## Dependence of the mean nearest-neighbour distance of AgGaS2 (I-42d) on share of S replaced by Se

The question is which share of S replaced by Se brings the mean nearest-neighbour distance of AgGaS2 (I-42d) to 2.4446 Å, within 0.0200 Å. It is answered by PBEsol calculations carried out with GPAW. Runs are available at 0, 25, 50, 75 and 100 % and at no intermediate or further settings.

The first calculation is done at 0 % and gives 2.3558 Å. With the first run at the edge of the range giving too low a value, the search could only move in one direction. 25 % was therefore used next and gave 2.3701 Å. The change was in the right direction but too small. Going further, to 75 %, gives 2.3999 Å. Since the value moved toward the target but did not reach it, the next run is at 100 %, further in the same direction. It gives 2.4773 Å. The search ends without a setting that fits. Between 75 % and 100 %, two neighbouring settings, the result passes 2.4446 Å, yet neither is close enough. The best is 100 % at 2.4773 Å. Interpolating linearly gives about 89 % for the target.